### Setting the lattice parameter c of ZrAlCu (Imma) with the share of Zr replaced by Hf: a worked example

In this example we search for a value of the share of Zr replaced by Hf. At that value, the lattice parameter c of ZrAlCu (Imma) should be 7.1773 Å, give or take 0.0010 Å. We use SevenNet-0 in SevenNet 0.13.0 for every run. Only the following settings can be chosen for a run: 0, 8.33, 12.5 and 25 %.

Our starting point is 8.33 %. There the calculation gives 7.1708 Å. This value is too low. One run does not tell us which way to go. So we make a second run at 0 %, which gives 7.1772 Å. The result is close enough to the target of 7.1773 Å. We can stop the search now.